This memo records a search for the share of Ag replaced by Cu at which BaAg2O2 (I4_1/amd) has a mean nearest-neighbour distance of 2.21 Å, within 0.01 Å, using SevenNet-0 in SevenNet 0.13.0. Only the settings 0, 25, 50, 75 and 100 % can be run.

Starting at 25 %, the calculation gives 2.12 Å.
Since the result falls short of the target and a single point gives no direction, a probe at 50 % follows. It returns 2.06 Å.
Since the last step moved away from the target, the next setting is 0 %, on the other side. The result is 2.21 Å.
The result meets the target of 2.21 Å within tolerance. The search ends after three runs.